The aim is to find, among 12 films with (010) faces, one whose ionisation energy is 5.90 eV within 0.10 eV. Candidates are done one at a time, with PBEsol in CP2K. The crystal structures used here were relaxed beforehand with PBE. The candidates and their band gaps from earlier calculations are listed in the table.

| candidate | crystal structure | film | band gap (eV) |
|---|---|---|---|
| Sc4AlInN6(010) | Cmmm | 13.4 Å | 0.352 |
| HfGeO4(010) | Cmmm | 13.4 Å | 1.180 |
| HfPbS3(010) | Pnma | 7.6 Å | 1.875 |
| Sc2GeTe3Se(010) | Imm2 | 8.8 Å | 0.458 |
| Cd5Te4Se(010) | R3m | 4.6 Å | 1.977 |
| MgSn2O3(010) | P2_1/m | 8.0 Å | 1.402 |
| ZrTiN2O(010) | Cc | 8.1 Å | 1.711 |
| TaTlS3(010) | Pnma | 7.1 Å | 2.022 |
| Si2GeN4(010) | P2_1/m | 4.5 Å | 0.581 |
| HfTi2Si3C6(010) | Cm | 9.7 Å | 0.638 |
| HfTiO4(010) | Pc | 5.0 Å | 3.305 |
| HfSnO4(010) | Cmmm | 10.3 Å | 0.939 |

For films with (010) faces, earlier results link band gap and ionisation energy. A larger band gap usually comes with a higher ionisation energy. The next candidate is chosen on this basis.

1. The search starts with HfPbS3(010), whose ionisation energy is 6.37 eV.
2. The value is too high. So the next pick is MgSn2O3(010), whose band gap is smaller, at 1.402 eV. It gives 4.62 eV.
3. Joining the last two results with a straight line gives a target band gap of about 1.748 eV. Next is ZrTiN2O(010), the closest left at 1.711 eV. It gives 5.88 eV.

This crystal matches the target. The search ends after three runs.